Using the unnamed code with r2SCAN+D3(BJ), we locate the strain along [100] under uniaxial stress at which GaInS3 (Cmc2_1) reaches a volume per atom of 22.093 Å³ to within 0.010 Å³. The available settings are limited to -3, -2, -1 and 0 %.

Our starting point is 0 %, with a result of 22.261 Å³. We know that stretching a crystal usually gives it more volume. As the present value is too high, the search continues with -2 % and obtains 22.096 Å³. This lies within the tolerance of the target, and the search ends here.